Finding the biaxial strain in the (100) plane that gives Si5GeN8 (I-4) a chosen mean nearest-neighbour distance

Our goal: tune the biaxial strain in the (100) plane until the mean nearest-neighbour distance of Si5GeN8 (I-4) comes to 1.789 Å, to within 0.001 Å. Each run is a GFN1-xTB calculation done in tblite 0.8.0. The list of possible settings is short: 0, +0.75, +1.5 and +2.25 %. Nothing outside that list can be run.

First we try 0 %. The result is 1.783 Å.

Here the physics tells us where to go: stretching a crystal usually moves its atoms apart. Our value is too low, so we step to +1.5 % and get 1.789 Å.

Close enough, so no further runs are needed.